Calculations with PET-OMAD-S in UPET are used to locate the biaxial strain in the (0001) plane at which the density of Ti4CdSnC2 (P-6m2) equals 6.468 g/cm³ to within 0.020 g/cm³. Runs are available only at -1.2, 0, +1.2 and +2.4 %.

The search starts at 0 %, where the value is 6.372 g/cm³. The result so far is too low. Since stretching a crystal usually lowers its density, the next run uses -1.2 %, which gives 6.481 g/cm³. The search is complete after two runs, since this value is within the tolerance. Interpolation gives about -1.06 % as the setting for exactly 6.468 g/cm³.